**Adjusting pressure to reach a target lattice parameter c in Ag6AsPS6 (R3)**

The question is at which pressure the lattice parameter c of Ag6AsPS6 (R3) reaches 8.63 Å, within 0.01 Å. We answer it with PBEsol calculations in GPAW. For this question, the choice is limited to 0, 0.5, 1 and 1.5 GPa, since those are the only settings at which runs are possible.

Run 1 is at 0 GPa and yields 8.82 Å. At this point the result is too high. It is known that pressure usually shortens the lattice parameters. Following that, the next run uses 1 GPa, and the value there is 8.64 Å. This falls inside the tolerance, so no further runs are needed. In total the search took two runs.